There are 10 crystals that contain vanadium to choose from. We want one with a bulk modulus of 186.98 GPa, give or take 5.00 GPa. We calculate one candidate at a time with PBEsol in the unnamed code.

Earlier calculations give the volume per atom for each candidate. They are listed in the table below.

```
candidate  structure  volume per atom (Å³)
Nb2VCN2        P-6m2                 10.13
V6CN2          P-31m                 10.32
Hf2TiVN4      I4/mmm                 10.36
VWB4            Pmmm                  8.20
NbV        CsCl type                 15.30
KBaV2O6        Fm-3m                 11.30
VBe3O4         Pm-3m                  7.28
ScVMo2          P2/m                 15.66
HfVMoC2          R3m                 11.80
HfNbV2N4      P4/mmm                  9.90
```

I used a trend from earlier results for crystals that contain vanadium. In these, a larger volume per atom mostly comes with a lower bulk modulus.

Our first candidate is HfNbV2N4, with a calculated bulk modulus of 277.99 GPa. The result is above the target. The next candidate should have a larger volume per atom. We choose NbV, at 15.30 Å³. It gives 184.90 GPa. With 184.90 GPa, NbV meets the target. The search took two runs in total.